# Search over biaxial strain in the (001) plane for a set volume per atom in FeNi6Pt (Pmm2)

At what biaxial strain in the (001) plane does the volume per atom of FeNi6Pt (Pmm2) reach 10.936 Å³, within 0.009 Å³? Calculations with EAM in LAMMPS answer this. The settings that can be computed are -1.5, -1, -0.5 and 0 %.

At 0 %, the first result is 11.119 Å³. So far the result is too high. Since stretching a crystal usually gives it more volume, the search moves to -1 %. The value there is 10.998 Å³. A linear estimate from the last two runs puts the target near -1.51 %. The run is made at -1.5 %, the closest available setting. The result is 10.939 Å³. The search ends here, after three runs. The result is within the tolerance.

The table below lists every run in chronological order.

\begin{tabular}{lr}
\hline
strain (\%) & volume per atom (Å³) \\
\hline
0 & 11.119 \\
-1 & 10.998 \\
-1.5 & 10.939 \\
\hline
\end{tabular}